Calculations with PBEsol+D3(BJ) in GPAW 26.7.0 were made, one candidate at a time, to find which of 12 crystals of three elements had an elastic constant C33 of 323 GPa within 10 GPa.

The candidates, with their volume per atom from earlier calculations, were as follows.

| candidate | structure | volume per atom (Å³) |
|---|---|---|
| GaBP2 | R3m | 15.551 |
| LiICl2 | R-3m | 28.756 |
| B2AsP | P-4m2 | 12.285 |
| MgZnSe2 | P-6m2 | 22.345 |
| Al3AsP2 | P3m1 | 20.797 |
| GaBP2 | P3m1 | 15.479 |
| CsSnAs | P6_3mc | 33.100 |
| B2SbAs | P-4m2 | 15.220 |
| TlCuS2 | P-4m2 | 21.138 |
| Cd2SeS | P-4m2 | 25.486 |
| Hg2SeS | P-4m2 | 26.487 |
| GaInSe2 | P4/mmm | 21.547 |

Earlier results for crystals of three elements showed that those with a larger volume per atom mostly had a lower elastic constant C33. This guided the choice of candidates. The first candidate was GaInSe2, with an elastic constant C33 of 123 GPa. This was too low, so a crystal with a smaller volume per atom came next: B2AsP, whose volume per atom was 12.285 Å³. It gave 318 GPa. The crystal sought had been found, after two runs.